Finding the pressure that gives TlReS4 (I4_1/amd) the wanted effective electron mass

In this exercise, the pressure is varied until the effective electron mass of TlReS4 (I4_1/amd) lies within 0.01 mₑ of 0.60 mₑ. The effective electron mass is calculated with revTPSS in VASP 6.6.1. Runs can only be set up at the following settings: 0, 1, 2 and 3 GPa.

The search begins at 0 GPa, which gives 0.69 mₑ. Since the starting setting was an extreme one and its result came out too high, the search can only move in one direction. Trying 2 GPa gives 0.60 mₑ. Since this is within the tolerance, no further runs are needed. In total the search took two runs.